### Matching a given change in volume per atom among point defects in crystals that contain cadmium

The aim is to find which of 17 point defects in crystals that contain cadmium has a change in volume per atom of 2.510 %, within 0.100 %. The change in volume per atom is calculated for one candidate at a time with SevenNet-0+D3(BJ) in SevenNet.

The table below lists the distance to the site's neighbours of each candidate as obtained in earlier calculations.

| candidate | crystal structure | defect | mean distance to neighbours (Å) |
|---|---|---|---|
| Cd2SeS | Pm | P-doped, cell of 32 atoms | 2.4830 |
| In2CdSe4 | Aem2 | 12.5% Sn | 2.6199 |
| ZnCdTe2 | P-4m2 | 25% In, −2% biaxial strain in the (001) plane | 2.8279 |
| Zn2CdHgS4 | P3m1 | Al-doped, cell of 32 atoms | 2.2996 |
| Zn5CdTe5S | P3m1 | Cu-doped, cell of 48 atoms | 2.5411 |
| ZnCd3Se4 | P-43m | Hg-doped, cell of 32 atoms | 2.6775 |
| Cd3HgTe2Se2 | Pmm2 | 25% As, −1% biaxial strain in the (001) plane | 2.5810 |
| Zn3CdSe4 | Pmm2 | I-doped, +1.2% biaxial strain in the (100) plane, cell of 32 atoms | 2.7796 |
| MgZn2CdO4 | R3m | 25% N, +0.75% biaxial strain in the (0001) plane | 2.0111 |
| MgCdS2O8 | Amm2 | 12.5% N | 1.5649 |
| ZnCd5Se6 | R3 | Al-doped, cell of 24 atoms | 2.4293 |
| Ga2Cd3SnO8 | Cm | 6.25% N | 2.1006 |
| Cd8Se3S5 | P3m1 | Cl-doped, cell of 48 atoms | 2.7844 |
| CdSbO3 | R3 | In-doped, cell of 40 atoms | 2.1849 |
| Mg6ZnCdO8 | P4/mmm | N-doped, cell of 32 atoms | 2.1408 |
| In2CdSnO6 | P-3m1 | 12.5% Hg | 2.3460 |
| CdSb2O6 | P-31m | As-doped, cell of 27 atoms | 1.8762 |

Among point defects in crystals that contain cadmium, earlier calculations indicate that those with a larger distance to the site's neighbours generally also have a larger change in volume per atom, and the selection was made on this basis.

N-doped Mg6ZnCdO8 is calculated first and gives −0.030 %. Since the result is too low, ZnCdTe2 with 25% In is chosen next for its larger distance to the site's neighbours of 2.8279 Å. Its calculated value is 2.492 %. This crystal is therefore the one sought.